Adjusting biaxial strain in the (001) plane to reach a set minimum direct gap in Y2SiGeO7 (Cm)

For Y2SiGeO7 (Cm), the biaxial strain in the (001) plane was sought at which the minimum direct gap equalled 4.36 eV to within 0.01 eV. The runs used PBEsol in VASP 6.6.1. Only the settings -1, 0, +1 and +2 % were available for the runs.

Starting at 0 %, the calculated value was 4.45 eV. As the value exceeded the target and one run could not show the direction, a second run was made at +2 %. It returned 4.28 eV.

A linear estimate from the last two runs put the target at about +1.1 %, so the next run was made at the nearest available setting, +1 %. It gave 4.37 eV. The tolerance was met at this point, and the search ended.